The search asks which of 13 crystals that contain zirconium has a band gap of 4.53 eV, within 0.10 eV. The band gap is calculated with LDA in SIESTA, one candidate at a time. The geometries come from an earlier relaxation with PBEsol and were kept as they were for the present calculations. The known mean atomic masses of the candidates are given in the table that follows.

```
candidate	structure	mean atomic mass (u)
ZrPtSi	half-Heusler	104.80
ZrTa6C7	R-3m	90.07
Ba3ZrSn2O9	P4/mmm	58.98
Zr3HfSe8	I-42m	90.33
ZrTe	NiAs type	109.41
ZrSiO4	P2	30.55
Ca2Zr2S3O3	Fmm2	40.68
ZrWTe8	P422	129.59
ZrO2	Pbcn	41.07
ZrNbC2	P4/mmm	52.04
ZrMn2	P6_3/mmc	67.03
ZrNb2MoN4	P-3m1	53.63
Sr2ZrSnO6	Amm2	48.12
```

Earlier results for crystals that contain zirconium show that those with a higher mean atomic mass mostly have a smaller band gap, and this guided the choice of candidates.

A first calculation, for ZrNbC2, returns 0.00 eV.

Since the value lies below the target, the search moves to a lower mean atomic mass and takes ZrSiO4 (30.55 u), which yields 4.58 eV.

With this the search ended, since this crystal meets the target of 4.53 eV, after two runs in total.